### Locating, among crystals that contain platinum, a crystal of given formation energy

Which of 10 crystals that contain platinum reaches a formation energy of -0.09 eV/atom, within 0.01 eV/atom? To answer this, I computed the formation energy of one candidate at a time with rev-vdW-DF2 in VASP. The following table lists the mean atomic mass, already known for every candidate.

```json
[
  {"candidate": "Pt2SeS3 (P3m1)", "mean atomic mass (u)": 94},
  {"candidate": "PtSbS3 (C2/m)", "mean atomic mass (u)": 83},
  {"candidate": "VPtS4 (P-3m1)", "mean atomic mass (u)": 62},
  {"candidate": "PtSn2SeS5 (P3m1)", "mean atomic mass (u)": 75},
  {"candidate": "MnPtSb (P4_2/mmc)", "mean atomic mass (u)": 124},
  {"candidate": "PtSn4Se10 (P-3m1)", "mean atomic mass (u)": 97},
  {"candidate": "PtMoTe2Se2 (P-6m2)", "mean atomic mass (u)": 117},
  {"candidate": "MnPtGe (P4_2/mmc)", "mean atomic mass (u)": 108},
  {"candidate": "PtWSe4 (Pmn2_1)", "mean atomic mass (u)": 116},
  {"candidate": "PtMoSe4 (P3m1)", "mean atomic mass (u)": 101}
]
```

I chose candidates using a trend seen in earlier results for crystals that contain platinum: those with a higher mean atomic mass mostly also have a higher formation energy. The first candidate was PtSn4Se10, for which I obtained a formation energy of -0.35 eV/atom. The value falls short of the target. I therefore chose a candidate with a higher mean atomic mass, namely PtMoTe2Se2 (117 u), and obtained -0.29 eV/atom. Since the result is below the target, the next candidate was MnPtSb, with a higher mean atomic mass of 124 u. This gave -0.09 eV/atom. This agrees with -0.09 eV/atom within the tolerance, so no further candidates needed to be examined.